CdTe (zinc blende): finding the share of Cd replaced by Mg that gives a chosen effective hole mass

At which share of Cd replaced by Mg does the effective hole mass of CdTe (zinc blende) come to 0.199 mₑ, within 0.010 mₑ? I answered this with r2SCAN calculations in VASP 6.6.1. The settings are limited to 0, 25, 50, 75 and 100 %, so any run has to use one of them.

At 50 %, the first run gave 0.338 mₑ.

The result lies above the target, but one run says nothing about the direction, so I added a run at 25 %. That gave 0.276 mₑ.

That moved toward the target without reaching it. I continued to 0 % and got 0.205 mₑ.

Since this lies within the tolerance, no further runs were needed. The search took three runs in total.